This page records a search among 13 crystals of space group Cc for a minimum optical phonon frequency of 131 cm⁻¹, with a tolerance of 5 cm⁻¹. Each candidate is calculated in turn with PBEsol in the unnamed code.

The table below lists the bulk modulus for each candidate, taken from earlier calculations.

```
candidate    bulk modulus (GPa)
CdPbAsP                   52.53
CuGe2As3                  71.82
BeCd2Se3                  59.00
MgAg2SnTe3S               42.43
TiSiN2O                  108.17
Al2TeSeS                  26.13
Ge2SnN4                  137.46
HfSiN2O                  138.90
Ag2HgSnTe3S               46.65
Ge2SiN4                  216.34
ZrSiN2O                  129.63
SiSnN2O                   69.61
Ca2MgSe3                  37.45
```

The choice is guided by earlier results for crystals of space group Cc, in which candidates with a higher bulk modulus mostly have a higher minimum optical phonon frequency.

We start with Ca2MgSe3, which gives 32 cm⁻¹.

The result is too low. Choosing a higher bulk modulus, we take HfSiN2O, whose bulk modulus is 138.90 GPa, and get 109 cm⁻¹.

Too low, then, so we look for a higher bulk modulus and pick Ge2SiN4 (216.34 GPa). The result is 162 cm⁻¹.

We have stopped the search here. The closest value we found was 109 cm⁻¹, for HfSiN2O, whereas the results to date and the guiding rule put the bulk modulus of the wanted crystal between 138.90 GPa and 216.34 GPa. None of the candidates not yet tried lies within that window.